Finding the pressure that gives WMoTe2S2 (P3m1) its desired lattice parameter a

Calculations with rev-vdW-DF2, performed in VASP 6.6.1, are used to locate the pressure at which WMoTe2S2 (P3m1) has a lattice parameter a of 3.28 Å, within 0.01 Å. Calculations are available only at the following settings: 0, 2, 4 and 6 GPa.

An initial run is made at 2 GPa, and it gives 3.32 Å. It is well established that pressure usually shortens the lattice parameters. As the current result was too high, the setting 4 GPa was the sensible next choice, and it returned 3.30 Å. The two latest results, joined by a straight line, suggest about 6.0 GPa. At 6 GPa, the closest available value, the calculation gives 3.28 Å. The value is acceptably close to 3.28 Å, and no further runs are required.